# A target effective electron mass among crystals of four elements

There are 14 crystals of four elements to choose from. We want an effective electron mass of 0.836 mₑ, with a tolerance of 0.030 mₑ. CP2K computes one candidate at a time with LDA. A separate relaxation with PBEsol gave the crystal structures. The minimum direct gap of every candidate is known from earlier calculations. It is shown below.

| candidate | structure | minimum direct gap (eV) |
|---|---|---|
| AlB2BiO6 | C2 | 4.21 |
| YSc2Al3N6 | C2 | 1.59 |
| Al2Ga3InN6 | P3m1 | 1.17 |
| GaInCu2O4 | P-3m1 | 0.97 |
| Al4In3As4P3 | R3m | 0.73 |
| ZrTiZn2O6 | R3 | 2.74 |
| In2Ag2GeS6 | Cc | 0.58 |
| YSc2Ga3N6 | C2 | 1.67 |
| YScAl2O6 | P-3m1 | 4.21 |
| Al2Ga3InN6 | R3 | 2.03 |
| Al6GaInN8 | Pm | 2.57 |
| Y3AlGaN5 | Cm | 1.30 |
| Al3Ga2As3P2 | R3m | 1.09 |
| YSc2In3N6 | C2 | 1.65 |

The choice rests on earlier results for crystals of four elements. There, a larger minimum direct gap mostly comes with a larger effective electron mass.

The search begins with YSc2In3N6. It gives 0.203 mₑ.

The value is too low. We choose AlB2BiO6, whose minimum direct gap is larger, at 4.21 eV. It returns 0.842 mₑ.

This matches the target of 0.836 mₑ. The crystal sought is found after two runs.